Using PET-MAD-S 1.6 in UPET, we calculate the longitudinal speed of sound of 12 crystals with the rock-salt structure, one at a time, until we find one at 7.886 km/s within 0.200 km/s. We already know the mean atomic mass of all candidates, as the following table shows.

| candidate | mean atomic mass (u) |
|---|---|
| CdO | 64.20 |
| LiF | 12.97 |
| CdTe | 120.00 |
| ZrN | 52.62 |
| LaO | 77.45 |
| TiC | 29.94 |
| NbC | 52.46 |
| SnP | 74.84 |
| GaN | 41.87 |
| HfN | 96.25 |
| TiN | 30.94 |
| SnTe | 123.16 |

When choosing among crystals with the rock-salt structure, it helps that a higher mean atomic mass has mostly gone with a lower longitudinal speed of sound in earlier results for such crystals. We let this guide the search. Our first calculation is for TiN, with a result of 9.208 km/s. The value lies above the target, so we turn to ZrN, whose mean atomic mass of 52.62 u is higher. It comes out at 7.327 km/s. A straight line through the last two results puts the target at a mean atomic mass of about 46.18 u. Of the candidates left, GaN comes nearest (41.87 u), and it gives 7.829 km/s. With that, this crystal meets the target of 7.886 km/s, and no further candidates need checking.